The question is which of 8 crystals of four elements has an effective electron mass of 0.7 mₑ, within 0.1 mₑ. The effective electron mass is calculated with PBEsol in VASP 6.6.1, one candidate at a time. For each candidate the band gap is known from earlier calculations and appears in the following table.

```
candidate    structure  band gap (eV)
Nb4Fe4SbAs3      P-43m           0.48
Al2Ga5BiO12         R3           2.11
MgTaNbO6        P4_2nm           2.50
K2Na3CuSb2         R3m           0.66
Ca6Si2SO          C2/m           0.57
Zr2AlAuO6         Pmm2           1.42
Mg6WTeO12          R-3           3.34
VZnAsO6             Cm           2.18
```

Earlier results for crystals of four elements show that those with a larger band gap mostly have a larger effective electron mass. The choice of candidate follows this rule.

First, Ca6Si2SO is calculated, giving 0.2 mₑ. The result is too low, which points to a larger band gap. The next candidate is therefore Zr2AlAuO6, with a band gap of 1.42 eV, and it gives 0.7 mₑ. The result meets the target of 0.7 mₑ within the tolerance, so this is the crystal sought.